### Finding the strain along [11-20] under uniaxial stress that gives WP (WC type) a target uniaxial stress

At which strain along [11-20] under uniaxial stress does the uniaxial stress of WP (WC type) reach -2.99 GPa, within 0.50 GPa? We answer this with rVV10 calculations in VASP 6.6.1. Only -2, -1, +1 and +2 % can be chosen as settings for a run.

The first run, at +1 %, gives 2.62 GPa.

The current value is too high, and since more stretching needs more tensile stress, we choose -1 % for the next run. It yields -2.78 GPa.

This is close enough to -2.99 GPa, so the search is complete after two runs.